The task is to find which of 12 single layers has an electron affinity of 4.961 eV, within 0.070 eV. For this, the electron affinity of one candidate after another is calculated with optB88-vdW, using SIESTA 5.4.2. The structures were not relaxed in these calculations. They had already been relaxed with PBE+D3(BJ).

The band gap of each candidate is known from earlier calculations and is listed in the following table.

| candidate | band gap (eV) |
|---|---|
| MoSeS | 1.605 |
| BiSbTeSe2 | 0.982 |
| WMo2S6 | 1.717 |
| HfSn3Se8 | 0.271 |
| Hg2GeO4 | 2.609 |
| Zr3HfS8 | 1.055 |
| BiSbTe3 | 0.943 |
| HfS3 | 1.066 |
| SnP2S6 | 1.235 |
| Sc2Te2Se | 0.225 |
| ZrSnS4 | 0.176 |
| Pt2Se3S | 0.246 |

Among single layers, a larger band gap has mostly been found together with a smaller electron affinity in earlier results. The search is guided by this rule.

The first candidate is Zr3HfS8, for which an electron affinity of 5.386 eV is obtained.

This result is too high, so a crystal with a larger band gap is chosen next: MoSeS, whose band gap is 1.605 eV. It gives 4.191 eV.

If a straight line is drawn through the last two results, the target is expected at a band gap of about 1.251 eV. The closest candidate left is SnP2S6 (1.235 eV), for which 4.917 eV is obtained.

This crystal is therefore the one that was looked for, and the search is complete.